Finding the strain along [11-20] under uniaxial stress that gives MgTe (wurtzite) a chosen band gap

The task: find the strain along [11-20] under uniaxial stress at which MgTe (wurtzite) has a band gap of 2.13 eV, within 0.01 eV. We calculate with LDA (VWN) in FLEUR. All structures here are relaxed beforehand with r2SCAN. Runs are available at -3, -2, -1 and 0 % and at no other setting, so the answer must be one of these.

A first calculation at -1 % gives 2.20 eV. The value lies above the target. A single run gives no direction, so we add a second run at -3 %, which gives 2.12 eV. This result meets the target within the tolerance, and the search ends. Interpolating between the runs, we would reach exactly 2.13 eV at about -2.75 %.